Using UPET with PET-OMat-S, the search determines the biaxial strain in the (010) plane at which the density of MnGaFeAs (P2_1) equals 7.87 g/cm³, within a tolerance of 0.01 g/cm³. Runs are possible only at the following settings: 0, +0.75, +1.5 and +2.25 %.

A first calculation at +1.5 % yields 7.79 g/cm³.

It is known that stretching a crystal usually lowers its density. With the value so far too low, the workflow continues on the side this indicates and calculates 0 %, which yields 7.95 g/cm³.

Drawing a straight line through the two most recent results puts the target near +0.75 %, so the next run uses the closest available setting, +0.75 %, and obtains 7.87 g/cm³.

The value is close enough to the target, and the workflow ends the search at this point.